The aim is to find the share of Cl replaced by I at which the lattice parameter a of Cr2Br3Cl3 (single layer) reaches 6.353 Å, within 0.020 Å. This is determined with LDA calculations in CP2K. Runs are available at 0, 33.3, 66.7 and 100 % and at no intermediate or further settings.

The first calculation is done at 0 % and gives 6.032 Å.

With the first run at the edge of the range giving too low a value, the search could only move in one direction. 66.7 % was therefore used next and gave 6.355 Å.

This meets the target within the tolerance. The search stops here, with two runs made in total.